At which biaxial strain in the (001) plane does the minimum direct gap of Cu2ZnSnS4 (I-4) attain 0.447 eV, within a tolerance of 0.006 eV? This question is addressed by r2SCAN calculations in GPAW. In the present work, only the settings 0, +1, +2 and +3 % were accessible to calculation.

The first run, at 0 %, gives 0.490 eV. A result that is too high at the outermost setting leaves only one direction open. The subsequent run therefore used +1 %, for which the value was 0.443 eV. With this result inside the tolerance, the search is complete after two runs in total. An interpolation between the calculated points places exactly 0.447 eV at about +0.91 %.